# Screening films that contain antimony by ionisation energy

Among 16 films that contain antimony, we look for one with an ionisation energy of 5.5 eV ± 0.1 eV. Candidates are calculated one by one with LDA in Quantum ESPRESSO 7.5.

The band gap of every candidate is known from earlier calculations and listed below.

```
candidate,crystal structure,film,band gap (eV)
In5SbAs2P2(100),I-4m2,4.3 Å,1.0
Ga4SbAsP2(11-20),–,"8 Å, As at the surface",0.9
Al2SbAs(11-20),R3m,14.6 Å,0.4
In3SbAsP(100),Imm2,8.6 Å,0.6
Ga2InSbAs2(11-20),P3m1,4.2 Å,1.3
B3SbAsP(11-20),P3m1,6.8 Å,0.3
Ga3SbP2(11-20),P3m1,6.0 Å,0.2
In2SbP(11-20),P3m1,4.3 Å,1.5
Li3Zn2SbO6(010),C2/m,13.4 Å,2.5
Al5SbAs3P(11-20),R3m,4.0 Å,1.8
Al2Ga2In2SbAs5(11-20),–,"8 Å, Sb at the surface",0.9
B2SbAs(11-20),R3m,3.5 Å,1.0
Ga3SbAs2(10-10),–,"10 Å, Sb at the surface",0.2
Na2YSbF8(11-20),–,"8 Å, Sb at the surface",4.7
Ga4BiSbP2(11-20),–,"8 Å, Bi at the surface",0.8
GaInSb2(11-20),R3m,4.4 Å,1.0
```

Among films that contain antimony, a larger band gap has mostly gone with a higher ionisation energy in earlier results, and the search uses this.

For Al2SbAs(11-20), the first candidate, the calculated ionisation energy is 5.1 eV.

Since the value falls short of the target, we pick Ga2InSbAs2(11-20), with a larger band gap of 1.3 eV. Its result is 5.2 eV.

To raise the value, the next choice has a larger band gap: Al5SbAs3P(11-20), with 1.8 eV, giving 5.8 eV.

Drawing a straight line through the last two points gives a band gap of about 1.6 eV for the target. In2SbP(11-20), with 1.5 eV, is the nearest remaining candidate and gives 5.4 eV.

This crystal is the one that was looked for, so the search ends after four runs.